Finding a crystal with a given band gap among crystals of space group Cm

Which of 11 crystals of space group Cm has a band gap of 1.7 eV, within 0.1 eV? To answer this, the band gap of one candidate after another is calculated with revPBE in SIESTA. Before these calculations, all structures were relaxed with PBE. The table below gives the known mean atomic mass of every candidate.

```
candidate,mean atomic mass (u)
MnCoPd2,81.7
In6SbAs2P3,87.8
HfTiSi8C10,28.6
Y2ScBN4,36.2
AlGaInN3,42.3
Ga3AlN4,36.5
ScZn2Al3O8,27.5
Zn2Al3GaO8,29.2
Ta2VMoO8,53.1
Al3Ga2InP6,43.4
Y2AlBN4,34.0
```

Among crystals of space group Cm, a higher mean atomic mass has mostly gone together with a smaller band gap in earlier results, and the search uses this as a guide. We begin with Y2AlBN4, for which the calculation gives 1.9 eV. Since the last result is too high, Ga3AlN4 is chosen next for its higher mean atomic mass of 36.5 u. The calculation gives 2.2 eV. The result for Ga3AlN4 moved away from the target, contrary to the rule of thumb, so the mean atomic mass is evidently not all that counts. The search continues. To bring the value down toward the target, we move to a higher mean atomic mass with Al3Ga2InP6, whose mean atomic mass is 43.4 u. Its result is 1.6 eV. This crystal meets the requirement, and the search is complete after three runs.